The question is which of 13 crystals of space group Amm2 that contain germanium has a density of 10.588 g/cm³, within 0.300 g/cm³. We calculate the density one candidate at a time with r2SCAN in the unnamed code. For reference, the known values of mean atomic mass are:

```
candidate,mean atomic mass (u)
Mo2SiGe3,73.0
Si5Ge,35.5
TaWSi2Ge2,94.4
V2Co4Si3Ge,49.5
Si3Ge4Sn,61.7
MgGeSnO5,37.0
ZrGePb2O6,67.4
BaSrCu2Ge6,78.8
NbWSi2Ge2,79.7
W2Si3Ge,87.4
ZrMoSi2Ge2,64.8
VWSi2Ge2,72.7
Si4GeC3,27.6
```

Earlier work on crystals of space group Amm2 that contain germanium gives a useful rule of thumb: higher mean atomic mass, mostly higher density. That is what steers the next pick. The first candidate is MgGeSnO5, and its density comes out at 5.200 g/cm³. We fell short, so the next pick has a higher mean atomic mass. That is NbWSi2Ge2, with 79.7 u, giving 8.947 g/cm³. The result is below target, so a higher mean atomic mass is called for. TaWSi2Ge2 has 94.4 u and comes out at 10.633 g/cm³. This crystal fits the requirement, which wraps up the search after three runs.